# Which biaxial strain in the (0001) plane gives the wanted mean nearest-neighbour distance for ZrTiS4 (P-3m1)

This search looks for the biaxial strain in the (0001) plane that gives ZrTiS4 (P-3m1) a mean nearest-neighbour distance of 2.504 Å. The tolerance is 0.001 Å. Each run uses PBE+D3(BJ) in VASP 6.6.1. Only 0, +1, +2 and +3 % can be used. Other settings are not available for runs.

The search starts at 0 %. The result is 2.488 Å.

The value so far is too low. It is known that stretching a crystal usually moves its atoms apart. The next setting is therefore +2 %. It gives 2.503 Å.

The target is met. The search ends here, after two runs.